**Finding a crystal with a target volume per atom among crystals of space group Cm**

We search 12 crystals of space group Cm for a volume per atom of 13.7 Å³, allowing 0.7 Å³. The volume per atom of each candidate is computed separately with PET-MAD-S 1.6 in UPET.

The following table gives the known mean atomic mass for all candidates.

<table>
<tr><th>candidate</th><th>mean atomic mass (u)</th></tr>
<tr><td>TaNb3AsP3</td><td>78</td></tr>
<tr><td>Hf2Al3Cu</td><td>84</td></tr>
<tr><td>TaNb3As2P2</td><td>84</td></tr>
<tr><td>ZrSi4Ge4C</td><td>51</td></tr>
<tr><td>TiW2MoSi5</td><td>72</td></tr>
<tr><td>AlGa2InSb2As2</td><td>84</td></tr>
<tr><td>Mg2Hg2TeSe3</td><td>102</td></tr>
<tr><td>GaIn4Sb5</td><td>114</td></tr>
<tr><td>ZrHf2TiN4</td><td>69</td></tr>
<tr><td>GaIn5As3N3</td><td>76</td></tr>
<tr><td>Y3Sc2GaN6</td><td>43</td></tr>
<tr><td>Al2GaSb2P</td><td>66</td></tr>
</table>

In earlier results for crystals of space group Cm, the mean atomic mass and the volume per atom mostly rose together, with a higher mean atomic mass matching a larger volume per atom. This informs which candidate comes next. The first result, for TaNb3AsP3, is 16.3 Å³. This is too high, so the next candidate has a lower mean atomic mass: TiW2MoSi5, with 72 u. It gives 13.9 Å³. With this, the crystal that was looked for is found.